**Which value of the pressure brings TaAlGe2O6 (Fm-3m) to the wanted volume per atom**

My goal was a volume per atom of 10.812 Å³ for TaAlGe2O6 (Fm-3m), within 0.020 Å³, by adjusting the pressure. I did the calculations in VASP at the PBEsol level. Any run I do has to be at one of 0, 2, 4, 6 and 8 GPa, as no other settings are possible.

My first run, at 4 GPa, gave 10.996 Å³. The value so far was too high. Since pressure lowers the volume per atom, I knew which side to go to, and the next run at 6 GPa gave 10.896 Å³. A straight line through the last two runs reaches the target at about 7.7 GPa. The nearest setting I could use was 8 GPa, and it gave 10.800 Å³. This meets the target of 10.812 Å³ within the tolerance, and I ended the search after three runs.